The question is which of 16 crystals that contain hafnium has a formation energy of −3.17 eV/atom, to within 0.10 eV/atom. The formation energy is calculated for one candidate at a time with CP2K at the PBE level.

The candidates, together with their mean atomic mass, already known, are set out below.

```json
[
  {"candidate": "ZrHfTiSiO8", "structure": "I-4m2", "mean atomic mass (u)": 39},
  {"candidate": "HfSi5Ge3C3", "structure": "P3m1", "mean atomic mass (u)": 48},
  {"candidate": "HfNb3O8", "structure": "Immm", "mean atomic mass (u)": 49},
  {"candidate": "Hf2CO", "structure": "R-3m", "mean atomic mass (u)": 96},
  {"candidate": "ZrHf2Nb2N5", "structure": "I4mm", "mean atomic mass (u)": 70},
  {"candidate": "Hf2Nb2WN5", "structure": "Immm", "mean atomic mass (u)": 80},
  {"candidate": "HfSnO4", "structure": "C2/m", "mean atomic mass (u)": 60},
  {"candidate": "HfSiSn2O8", "structure": "C2", "mean atomic mass (u)": 48},
  {"candidate": "ZrHfTiO6", "structure": "P3m1", "mean atomic mass (u)": 46},
  {"candidate": "Hf4TiSiGeSnO16", "structure": "Pmmm", "mean atomic mass (u)": 52},
  {"candidate": "Hf2SiSnO8", "structure": "Cmm2", "mean atomic mass (u)": 53},
  {"candidate": "HfTaN2", "structure": "P4/mmm", "mean atomic mass (u)": 97},
  {"candidate": "HfTiCoSi2", "structure": "I-4m2", "mean atomic mass (u)": 68},
  {"candidate": "SrHfAs6", "structure": "Cm", "mean atomic mass (u)": 89},
  {"candidate": "HfWSi4", "structure": "P2/c", "mean atomic mass (u)": 79},
  {"candidate": "Zr3Hf2N5", "structure": "R-3m", "mean atomic mass (u)": 70}
]
```

The choice is guided by earlier results for crystals that contain hafnium, in which the formation energy is mostly higher where the mean atomic mass is higher.

We begin with Hf2Nb2WN5, which gives −1.11 eV/atom.

The next candidate, ZrHfTiO6, has a lower mean atomic mass, namely 46 u, since the last result was too high. Its value is −3.19 eV/atom.

This is the crystal that was sought, and the search ends after two runs.